Using SIESTA with vdW-DF-C09, we search for the biaxial strain in the (0001) plane at which the band gap of NiBr2 (R-3m) equals 0.444 eV to within 0.004 eV. Calculations can be run only at the settings 0, +0.8, +1.6 and +2.4 %.

We start with 0 % and obtain 0.387 eV. Since the first run sat at an extreme setting and gave too low a value, only one direction is left to search. The next run used +0.8 %. It gave 0.418 eV. A straight line through the last two runs reaches the target at about +1.47 %. The nearest setting available is +1.6 %, which gives 0.446 eV. The result is within the tolerance of the target value, so no further runs are needed. In total the search took three runs.